Sought among 11 crystals of the NiAs type: a Fermi velocity of 4.640 ×10⁵ m/s, within 0.200 ×10⁵ m/s. Candidates are calculated one at a time with WC in FLEUR MaX-R8.1. The structures used had been relaxed with PBE. Mean atomic mass, already known, for each candidate:

```
candidate,mean atomic mass (u)
CrSb,86.88
GaSe,74.35
VS,41.50
CrAs,63.46
CrP,41.48
PtBi,202.03
FeGe,64.24
CrSe,65.48
GaAs,72.32
PtSb,158.42
NbN,53.46
```

In earlier results for crystals of the NiAs type, mean atomic masses and Fermi velocities mostly rise together: a higher mean atomic mass usually means a higher Fermi velocity. This guides the choice. Candidate 1 is GaSe, with a Fermi velocity of 7.998 ×10⁵ m/s. The value is above the target, so the next candidate has a lower mean atomic mass. This is VS (41.50 u), which gives 3.456 ×10⁵ m/s. Linear estimate for mean atomic mass: about 50.06 u. Next NbN, the nearest remaining at 53.46 u: 4.545 ×10⁵ m/s. Match found after three runs: this crystal meets 4.640 ×10⁵ m/s within tolerance.